This section searches 12 crystals of three elements for a maximum zone-centre phonon frequency without LO shift of 633.0 cm⁻¹ ± 20.0 cm⁻¹. Calculations use MACE-MPA-0 in MACE 0.3.16, one candidate at a time.

Earlier calculations give the following mean nearest-neighbour distance for each candidate.

| candidate | structure | mean nearest-neighbour distance (Å) |
|---|---|---|
| Zr2HfSe6 | I4/mmm | 2.84 |
| CuBiO2 | P4mm | 2.12 |
| YNbSi4 | I4/mmm | 2.66 |
| Al3CoNi | Imm2 | 2.40 |
| Lu2HgO4 | I4/mmm | 2.02 |
| Ni3Pd2Pt3 | Pmmm | 2.65 |
| ZrTi3Si4 | Pm | 2.50 |
| Sc5PtSb3 | P6_3/mcm | 2.87 |
| MgGa6Ir6 | P6/mmm | 2.58 |
| Ta3AlRu2 | P4/mmm | 2.76 |
| WMoB2 | I4_1md | 2.10 |
| HfTaSi4 | P2/c | 2.60 |

For crystals of three elements, earlier results indicate that the maximum zone-centre phonon frequency without LO shift is mostly lower where the mean nearest-neighbour distance is larger. Candidates are selected accordingly.

HfTaSi4 is calculated first. Result: 340.4 cm⁻¹. Below target. A candidate with a smaller mean nearest-neighbour distance is taken: WMoB2, mean nearest-neighbour distance = 2.10 Å, giving 626.7 cm⁻¹. This crystal fits the search, which ends after two runs.